The mean nearest-neighbour distance of ZnSe (zinc blende) depends on the biaxial strain in the (001) plane. Target: 2.448 Å, tolerance 0.001 Å. Each run is a PBEsol calculation in SIESTA. The run grid is fixed at -2.4, -1.6, -0.8 and 0 %. Points between these settings cannot be run.

Start at 0 %. Result: 2.459 Å. It is known that stretching a crystal usually moves its atoms apart. The value is too high, so −1.6 % is the next setting. It gives 2.451 Å. A linear estimate puts the target near −2.20 %. The run at −2.4 %, the nearest available, gives 2.446 Å. No available setting hits the target. 2.448 Å lies between the results of the adjacent settings −2.4 % and −1.6 %, and both are outside the tolerance. The nearer one is −2.4 %, at 2.446 Å. A linear estimate places the target at about −2.08 %.